Searching among crystals of space group P4/mmm for a target elastic constant C13

The question in this section is which of 11 crystals of space group P4/mmm has an elastic constant C13 of 52 GPa, to within 7 GPa. The elastic constant C13 was calculated one candidate at a time with MACE-MPA-0 in MACE 0.3.16. The table below lists the volume per atom of each candidate, taken from earlier calculations.

```
candidate  volume per atom (Å³)
Ta2FeRu                   15.08
HfCrCN                    10.35
TiTaIr2                   15.44
BaTiSO2                   16.41
Al2Ni3Cu                  11.80
CdHgS2                    21.49
CaHfAl2O6                  9.98
ErBi2ClO4                 17.09
TiTaPb2O6                 13.27
NaNdBiI                   34.79
Na2BrCl                   23.58
```

Among crystals of space group P4/mmm, previous results show that the elastic constant C13 is mostly lower where the volume per atom is larger, so the choice was guided by the volume per atom. For the first candidate, ErBi2ClO4, the elastic constant C13 is 33 GPa. As this is too low, a crystal with a smaller volume per atom was needed, and Ta2FeRu, at 15.08 Å³, gives 200 GPa. The last two results give a linear estimate of about 16.86 Å³ for the volume per atom. Among those left, BaTiSO2 comes nearest at 16.41 Å³, and its result is 48 GPa. Since this is within the tolerance, the search ended here with the crystal that was being looked for, having needed three runs.